Calculations with SevenNet-l3i5 in SevenNet 0.13.0 are used to determine the biaxial strain in the (110) plane at which HfSiO4 (I4_1/amd) reaches a volume per atom of 10.892 Å³, allowing a deviation of 0.020 Å³. Calculations are available only at -2, -1, 0, +1 and +2 %, so the answer can be given only in terms of these settings.

Starting at 0 %, the first run returns 10.982 Å³.

It is established that stretching a crystal usually gives it more volume. As the value found up to this point is too high, the search continued at −1 %, where the calculation gave 10.893 Å³.

No further calculation is required, as this result already lies within the tolerance.